Strain along [0001] under uniaxial stress needed for a chosen density in BaTiO3 (R3m)

Question: at which strain along [0001] under uniaxial stress does the density of BaTiO3 (R3m) come to 6.05 g/cm³, within 0.01 g/cm³? I answer it with PBEsol calculations in Quantum ESPRESSO 7.5. I have no settings other than -4.5, -3, -1.5 and 0 % to work with.

Starting point -4.5 %. Result: 6.25 g/cm³. Current result: too high. Because stretching a crystal usually lowers its density, the next setting is -1.5 %. It gives 6.12 g/cm³. Drawing a straight line through the last two results, I expect the target at about +0.1 %. At 0 %, the nearest setting, the result is 6.05 g/cm³. That is within the tolerance, so I stop here.